For CsSnI3 (cubic perovskite), I searched for the isotropic strain that gives a volume per atom of 47.0 Å³ within 0.2 Å³, using LDA in the unnamed plane-wave code. Only 0, +0.6, +1.2, +1.8, +2.4 and +3 % can be run, and nothing in between.

At 0 % the result is 43.9 Å³. The value so far is too low. Since a stretched lattice has more volume per atom, the next setting to try is +0.6 %, which gives 44.7 Å³. From a linear estimate the target lies at about +2.32 %, so next is +2.4 %, the closest available. It gives 47.1 Å³. This meets the target within the tolerance. Total: three runs.